The goal is the biaxial strain in the (0001) plane that brings the effective hole mass of AlN (wurtzite) to 0.685 mₑ, within 0.004 mₑ. We calculate with LDA in CP2K 2026.2. A run is possible at -2, -1, 0, +1 and +2 %, and at no setting in between or beyond.

We start at 0 % and obtain 0.674 mₑ. Since the value is too low and one run gives no direction, the next run goes to -1 %. It returns 0.685 mₑ. The target, 0.685 mₑ, is reached within the tolerance, and the search stops.